This section describes a search among 10 crystals of space group P6_3mc for a band gap of 1.018 eV, within a tolerance of 0.040 eV. Each candidate was calculated in turn with PBE as implemented in VASP 6.6.1. Earlier calculations give the formation energy of every candidate. These values are collected in the table below.

| candidate | formation energy (eV/atom) |
|---|---|
| Mg2HgS3 | -0.9750 |
| ZrAlWC | -0.4133 |
| MgCd2Se3 | -0.8292 |
| TaSiC2 | 0.0715 |
| HfCrAlC | -0.3843 |
| Zn2HgS3 | -0.5420 |
| Ge3C | 0.5600 |
| HfTaC2 | -0.3198 |
| Zn3Te2Se | -0.5165 |
| ZnCd2Te3 | -0.4382 |

Earlier results for crystals of space group P6_3mc show that those with a higher formation energy mostly have a smaller band gap. We use this to guide the choice of candidates.

We started with Zn2HgS3, which gives 0.641 eV. This is too low, so the next candidate should have a lower formation energy. We chose Mg2HgS3, with a formation energy of -0.9750 eV/atom, which gives 1.110 eV. Fitting a straight line to the last two results gives a formation energy of about -0.8901 eV/atom for the target. The next candidate is MgCd2Se3 (-0.8292 eV/atom), the nearest one remaining, which gives 1.002 eV. That matches the target of 1.018 eV, so this is the crystal sought, found after three runs.